# Search over biaxial strain in its plane for a target minimum direct gap in MoTe2 (single layer)

The aim is to find the biaxial strain in its plane at which the minimum direct gap of MoTe2 (single layer) reaches 1.028 eV, within 0.020 eV. This is determined by calculations with PBE in GPAW. No settings other than 0, +1.2, +2.4 and +3.6 % are accessible in the calculations.

The search was started at 0 %, where a value of 1.079 eV was obtained.

A value that was too high was obtained with the first run, which used an extreme setting. Settings on one side only are left to be tried. +1.2 % was run next and yielded 0.987 eV.

Neither 0 % nor +1.2 % gives a result within the tolerance of the target, although 1.028 eV lies between the two. No further settings are available between them. The best result is 0.987 eV, obtained with +1.2 %, and the target corresponds to about +0.7 % on a straight line between the two results.